The task: find the strain along [0001] under uniaxial stress at which SiC (R3m) has a band gap of 2.21 eV, to within 0.01 eV. We compute with GFN1-xTB in tblite. Before these calculations, PBEsol relaxes the crystal structures. The set of possible settings consists of 0, +1.5, +3 and +4.5 % and nothing in between.

A first run at +3 % returns 2.25 eV. The value is too high. A single run cannot show the direction, so a second run at +1.5 % follows and gives 2.30 eV. A straight line through the last two runs reaches the target at about +4.2 %. The nearest available setting, +4.5 %, gives 2.20 eV. That is close enough to the target 2.21 eV, and the search ends. It takes three runs in total.